Which pressure gives CrB (I4_1/amd) the wanted lattice parameter a

For CrB (I4_1/amd), we vary the pressure and calculate the lattice parameter a with SevenNet-l3i5 in SevenNet 0.13.0 until it meets 2.917 Å, within 0.003 Å. Our setup supports runs at 0, 5, 10 and 15 GPa only.

Starting at 0 GPa, the calculation gives 2.923 Å. The current result is too high, and pressure usually shortens the lattice parameters. The next run therefore uses 10 GPa and yields 2.890 Å. The target lies between the results at 0 GPa and 10 GPa, so the next run uses 5 GPa, between the two. It gives 2.906 Å. The target of 2.917 Å lies between the results for 0 GPa and 5 GPa, which are neighbouring settings, but neither result falls within the tolerance. The closest is 0 GPa, with 2.923 Å. A straight line between the two results reaches the target at about 1.8 GPa.